**Selecting from crystals that contain boron by minimum direct gap**

Among 10 crystals that contain boron, the search looks for a minimum direct gap of 3.160 eV, within 0.100 eV. Each candidate receives its own calculation with PBEsol in VASP 6.6.1. The table below lists the formation energy for each candidate, taken from earlier calculations.

| candidate | structure | formation energy (eV/atom) |
|---|---|---|
| Na3BS3 | C2/c | -0.95 |
| AgBF4 | Cmcm | -2.26 |
| AlB4As4N | R3m | -0.25 |
| ScGa2BN4 | P3m1 | -0.72 |
| B4AsP3 | R3m | -0.32 |
| SrGaBO4 | Pnma | -2.55 |
| Al2BAs3 | Imm2 | -0.17 |
| ScInB2O6 | R-3 | -2.63 |
| Al3Ga2BN6 | Cm | -1.05 |
| Al5B2P7 | R3m | -0.31 |

Among crystals that contain boron, a higher formation energy mostly goes with a smaller minimum direct gap, according to earlier results. The search uses this to choose candidates.

A calculation for AlB4As4N, the first candidate, gives a minimum direct gap of 0.943 eV.

Since the value lies below the target, the search picks AgBF4, whose formation energy of -2.26 eV/atom is lower. It gives 3.097 eV.

This crystal is the one the search looks for, so the search stops here.